We look for the strain along [1-100] under uniaxial stress that brings the minimum direct gap of Al2Se3 (P-3m1) to 1.080 eV, to within 0.006 eV, with PBE+D3(BJ) calculations run in SIESTA. Calculations are limited to the settings 0, +0.8, +1.6 and +2.4 %.

A first calculation at +0.8 % yields 1.158 eV. Since one run cannot tell which way lowers the value, the next run is at 0 %, giving 1.201 eV.

A linear estimate based on the last two runs gives about +2.25 %. The closest setting available is +2.4 %, with 1.079 eV. The result is close enough to 1.080 eV, and the search ends here.